A formation energy to order: choosing from crystals of three elements

Using r2SCAN in VASP 6.6.1, I searched 12 crystals of three elements for a formation energy of -1.5559 eV/atom, within 0.1000 eV/atom, one calculation at a time.

The table gives the mean atomic mass of each candidate, which I knew beforehand:

\begin{tabular}{lrr}
\hline
candidate & structure & mean atomic mass (u) \\
\hline
GaIn4Sb5 & I-4 & 114 \\
AgSiPb & P6\_3/mmc & 114 \\
ZrNiSi2 & Pmc2\_1 & 52 \\
SrTiO3 & P6\_3/mmc & 37 \\
K3LaI6 & Fm-3m & 102 \\
HfTaSi & Ima2 & 129 \\
HfSnS4 & P-4m2 & 71 \\
Hf6CN3 & Pm & 112 \\
ZrSiO4 & P321 & 31 \\
ZrGe5Sn4 & R3m & 93 \\
KHgSb & P6\_3mc & 120 \\
InAu2Sb3 & P3m1 & 146 \\
\hline
\end{tabular}

In earlier results for crystals of three elements, a higher mean atomic mass is mostly paired with a higher formation energy. I used that pattern to decide which candidate to try. I started with K3LaI6, which gives -1.7637 eV/atom. That is too low, so next comes a crystal with a higher mean atomic mass: Hf6CN3, with 112 u. It gives -1.5237 eV/atom. That meets the target of -1.5559 eV/atom, so this crystal is the one.